Using LAMMPS 22 Jul 2025 with EAM, runs for Co3Pt2 (P-3m1) at different values of biaxial strain in the (0001) plane are made until the strain normal to the plane comes within 0.20 % of 1.65 %. Runs can be done at -1.5, -0.75, +0.75 and +1.5 % only.

Run 1, at +0.75 %, comes out at -0.76 %. With the value too low and the fact that a crystal that is stretched in a plane usually gets thinner across it, -1.5 % is the next setting to run. It yields 1.52 %. That is within tolerance, so the search stops here.